Finding the biaxial strain in the (0001) plane at which ZrHf2Se2S4 (P3m1) reaches a set mean nearest-neighbour distance

Sought is the biaxial strain in the (0001) plane that brings the mean nearest-neighbour distance of ZrHf2Se2S4 (P3m1) to 2.580 Å, to within 0.001 Å, as calculated with PET-MAD-S 1.6+D3(BJ) in UPET. The setting must be one of -1, -0.5, 0, +0.5 and +1 %, as no other runs are possible.

Run one is made at 0 % and gives 2.576 Å. The value so far is too low. Since stretching a crystal usually moves its atoms apart, the next setting is +0.5 %, which gives 2.580 Å. This is within the tolerance, so the search ends here.